The question is which of 12 crystals that contain sulfur has a mean nearest-neighbour distance of 2.29 Å, within 0.02 Å. The mean nearest-neighbour distance is calculated for one candidate at a time with PW91 in GPAW 26.7.0. Below are the candidates together with their mean atomic mass, which is known already.

| candidate | structure | mean atomic mass (u) |
|---|---|---|
| Al2CdS4 | spinel | 42.09 |
| CdS | wurtzite | 72.23 |
| CuInS2 | I-42d | 60.62 |
| Pb4TeS3 | Pm-3m | 131.57 |
| Hg2SeS | P-4m2 | 128.05 |
| Cd2SeS | P-4m2 | 83.96 |
| AlGaIn2S6 | P-6m2 | 51.87 |
| ZnSn2SeS2 | P3m1 | 74.32 |
| ZnPbS2 | R-3m | 84.17 |
| LaS | rock salt | 85.48 |
| PbSnS2 | P4/mmm | 97.51 |
| AlCuS2 | I-42d | 38.66 |

Earlier results for crystals that contain sulfur show that those with a higher mean atomic mass mostly have a larger mean nearest-neighbour distance, which helps guide the choice of the next candidate. First up is Cd2SeS, with a result of 2.60 Å. As the result lies above the target, the search continues with AlGaIn2S6, where the mean atomic mass is lower at 51.87 u, and obtains 2.46 Å. Being too high, this calls for a candidate with a mean atomic mass that is lower. AlCuS2, at 38.66 u, gives 2.29 Å. This is the one we were after, which ends the search after three runs.